## Matching a required effective electron mass within crystals of space group P4/mmm

Among 8 crystals of space group P4/mmm, I looked for one with an effective electron mass of 0.534 mₑ to within 0.010 mₑ, running PW91 in GPAW on one candidate after the other. The table lists the minimum direct gap for each candidate, as obtained in earlier calculations.

| candidate | minimum direct gap (eV) |
|---|---|
| Ba2InAgO4 | 1.49 |
| BaSrF4 | 6.69 |
| SrCaSn2O6 | 2.23 |
| Sr2InAgO4 | 1.69 |
| Lu2ScAlO6 | 2.96 |
| La2ScAlO6 | 3.06 |
| Y2ScAlO6 | 2.63 |
| Ca2InAgO4 | 1.79 |

Earlier results for crystals of space group P4/mmm show that those with a larger minimum direct gap mostly have a larger effective electron mass. That guides the choice of the next candidate. Starting with SrCaSn2O6, the calculated effective electron mass is 0.200 mₑ. The last result lies below the target. Going to a larger minimum direct gap, the choice is BaSrF4 with 6.69 eV, giving 0.541 mₑ. This is close enough to 0.534 mₑ, and the search ends here after two runs.